# Debye temperature of crystals of space group P4/mmm: selection of a candidate

Among 9 crystals of space group P4/mmm, one with a Debye temperature of 380.92 K within 7.00 K is sought. Each candidate is calculated separately using PET-MAD-S 1.6+D3(BJ) in UPET. Values of the volume per atom from earlier calculations are available for the candidates and are summarised below.

```
candidate  volume per atom (Å³)
NaAgCl2                  21.294
Ca2SeS                   24.227
Li6SbAs                  15.214
Al2InF9                  13.902
SrCa2SbN                 24.091
Ba2TiSnO6                13.327
Ba2ZrSnO6                14.368
SrCa2AsN                 22.591
ScAl2F9                  13.332
```

For crystals of space group P4/mmm, earlier results indicate that the Debye temperature is mostly lower when the volume per atom is larger. This rule guided the next choice. The first candidate is ScAl2F9, with a Debye temperature of 654.80 K. The result is too high, so a crystal with a larger volume per atom is chosen next: SrCa2SbN, with 24.091 Å³. It gives 385.49 K. The result matches the target of 380.92 K, so this is the crystal sought. The search took two runs.